## Identification of a crystal of prescribed formation energy among crystals that contain magnesium

For 10 crystals that contain magnesium, the formation energy is computed one by one with PBEsol using GPAW, until a value of −0.8947 eV/atom within 0.0900 eV/atom is found. For each candidate, the mean nearest-neighbour distance from earlier calculations is given in the table below.

| candidate | structure | mean nearest-neighbour distance (Å) |
|---|---|---|
| Mg2MoB6 | P6/mmm | 1.9711 |
| MgZrZnRu | F-43m | 2.7724 |
| MgCu2 | cubic Laves | 2.6003 |
| Mg4Cl5F3 | P-43m | 2.5187 |
| Mg2SeS | I-42d | 2.4813 |
| Mg2GeO4 | P-3m1 | 1.8640 |
| Mg4SiGeO8 | P3m1 | 1.8165 |
| Mg2Ge | I4/mcm | 2.8374 |
| Mg2Zn2Se3S | Pm | 2.4152 |
| MgZn2Se3 | Imm2 | 2.4595 |

For crystals that contain magnesium, a higher formation energy has mostly been found together with a larger mean nearest-neighbour distance in earlier results, and candidates are chosen on this basis. The first crystal calculated is Mg2GeO4, with a formation energy of −2.3294 eV/atom. Too low a value calls for a larger mean nearest-neighbour distance, and Mg2Zn2Se3S, with 2.4152 Å, is calculated next, yielding −0.9781 eV/atom. This crystal is accordingly taken as the one that was looked for, and no further crystals are examined.